A strain normal to the plane of 0.332 %, within 0.070 %, is targeted for BP (zinc blende) by varying the biaxial strain in the (110) plane. All runs were made in GPAW with LDA. Runs can only be performed at the following settings: -2.4, -1.2, +1.2 and +2.4 %.

The initial run was done at +1.2 % and yields -0.304 %. The value so far is too low. Since a crystal that is stretched in a plane usually gets thinner across it, the next run uses -2.4 %, which gives 0.757 %. A straight line through the last two runs reaches the target at about -1.0 %. The nearest available setting is -1.2 %, which gives 0.352 %. With this, the tolerance is satisfied and the search was stopped.